The task is to find, among 10 crystals that contain sodium, one whose band gap equals 1.46 eV within 0.20 eV. Each candidate is calculated in turn with GPAW at the r2SCAN level.

The following table gives the mean atomic mass, already known, for every candidate.

```
candidate            mean atomic mass (u)
Na2SiO3 (Cmc2_1)                       20
NaLaHf2O6 (Amm2)                       61
NaAuSe (P6_3/mmc)                     100
NaAs3 (R-3m)                           62
NaScHfTiO6 (F-43m)                     39
NaAsF4 (R-3m)                          29
Na3AlP2 (Ibam)                         26
NaBi2 (cubic Laves)                   147
NaAu3 (Fm-3m)                         153
NaSeCN (R3m)                           32
```

Among crystals that contain sodium, those with a higher mean atomic mass have mostly been found to have a smaller band gap. The choice is guided accordingly.

Starting with Na3AlP2, the result is 1.88 eV. The value exceeds the target. Next, NaScHfTiO6 is chosen for its higher mean atomic mass (39 u), and 1.46 eV is obtained. The crystal looked for is thus identified, its result matching the target of 1.46 eV.